# Finding the pressure that gives Ag (bcc) a chosen density

Using HSE06 in VASP 6.6.1, we search for the pressure at which the density of Ag (bcc) equals 10.53 g/cm³, give or take 0.05 g/cm³. Since calculations could be done at 0, 2.5, 5, 7.5 and 10 GPa only, the question must be answered among these values.

The search opens with a run at 10 GPa, which gives 10.95 g/cm³. The value so far is too high. Since pressure raises the density, the next setting to try is 5 GPa, which gives 10.51 g/cm³. The result is therefore acceptable and no further runs are needed. Interpolation between the calculated points puts the setting for exactly 10.53 g/cm³ at about 5.23 GPa.